To find where the volume per atom of AlB2N3 (Cmcm) equals 9.4 Å³ within 0.1 Å³, we vary the pressure and calculate each setting with rev-vdW-DF2 in VASP 6.6.1. We compute this quantity only at 0, 2, 4 and 8 GPa.

At 2 GPa, the calculation yields 10.0 Å³.

With the current value too high, we turn to 8 GPa, because pressure lowers the volume per atom. This run yields 9.1 Å³.

The runs at 2 GPa and 8 GPa enclose the target. A run at 4 GPa, in between, gives 9.6 Å³.

Neither 4 GPa nor 8 GPa yields a result within the tolerance, although the target of 9.4 Å³ lies between them. We report 4 GPa as the closest, with 9.6 Å³, and a straight line through both results meets the target at about 5.6 GPa.